### Searching crystals that contain nitrogen for a target effective hole mass

Here the question is which of 9 crystals that contain nitrogen gives an effective hole mass of 2.212 mₑ. A deviation of 0.070 mₑ is allowed. The effective hole mass is calculated candidate by candidate, using SCAN in VASP. The structures came from an earlier relaxation. That relaxation used r2SCAN. Each candidate's band gap comes from an earlier calculation. The table gathers these values.

<table>
<tr><th>candidate</th><th>band gap (eV)</th></tr>
<tr><td>Sc3Al3Ga2N8 (Cm)</td><td>1.92</td></tr>
<tr><td>ScAlN2 (Cm)</td><td>3.63</td></tr>
<tr><td>CaMgMo2N6 (Cm)</td><td>0.46</td></tr>
<tr><td>Sc4InN5 (R-3m)</td><td>0.85</td></tr>
<tr><td>Si5SnN8 (Pm)</td><td>3.47</td></tr>
<tr><td>Hf3Si6Ge3N16 (P1)</td><td>3.36</td></tr>
<tr><td>B6AsN5 (Cm)</td><td>0.80</td></tr>
<tr><td>ScAl4InN6 (C2/m)</td><td>2.92</td></tr>
<tr><td>HfSi5N8 (Pm)</td><td>3.39</td></tr>
</table>

For crystals that contain nitrogen, earlier results link two properties. When the band gap is larger, the effective hole mass is mostly larger. The search follows this trend.

1. First comes Sc3Al3Ga2N8. Its result is 0.480 mₑ.
2. Too low. The next candidate needs a larger band gap. That is ScAlN2, at 3.63 eV. Its result is 2.896 mₑ.
3. A linear estimate from the last two results gives a band gap of about 3.15 eV. Hf3Si6Ge3N16 is nearest among those left. Its band gap is 3.36 eV, and it gives 2.207 mₑ.

That is close enough to 2.212 mₑ. So this crystal is the answer. It took three runs.